The aim here is to find the biaxial strain in the (001) plane at which the density of ZnAu (CsCl type) reaches 14.241 g/cm³, to within 0.007 g/cm³. This was done with calculations using PBEsol in SIESTA. It should be said that runs could only be carried out at -0.8, 0, +0.8 and +1.6 %, and no intermediate settings were considered.

I started at 0 %, which gives 14.279 g/cm³. It is known that stretching a crystal usually lowers its density. As the result up to this point was too high, this pointed towards +1.6 %, which gave 14.173 g/cm³. A linear estimate from the last two runs puts the target at roughly +0.57 %, so the next run was at +0.8 %, the closest setting available. It gives 14.237 g/cm³. Since this is within the tolerance, the search stopped at this point, having taken three runs.